**Adjusting biaxial strain in the (001) plane to reach a target density in CsCu2Cl3 (Cmcm)**

Target for this search: a density of 3.83 g/cm³ for CsCu2Cl3 (Cmcm), within 0.01 g/cm³, set by choosing the biaxial strain in the (001) plane. The runs are done with PBEsol in VASP 6.6.1. Runs are possible only at the following settings: 0, +1.5, +3 and +4.5 %.

At 0 %, the first result is 3.98 g/cm³.
Our value at this stage is too high, and stretching a crystal usually lowers its density. The next setting is therefore +3 %, with a result of 3.83 g/cm³.
With this result inside the tolerance, no further runs are needed.